The aim is to find the biaxial strain in the (010) plane that gives Y3Sc2InN6 (Cm) a density of 5.98 g/cm³, within 0.01 g/cm³. This is worked out with a series of calculations using PBEsol in VASP. Runs are possible at -2.25, -1.5, -0.75 and 0 %, and at no other settings.

The first run, at 0 %, gives 5.92 g/cm³. The value so far is too low. Since stretching a crystal usually lowers its density, the next setting to try is −1.5 %, which gives 6.05 g/cm³. The linear estimate from the last two runs is about −0.69 %. The nearest setting to that is −0.75 %, and the run there gives 5.98 g/cm³. With this result inside the tolerance, the search is complete after three runs.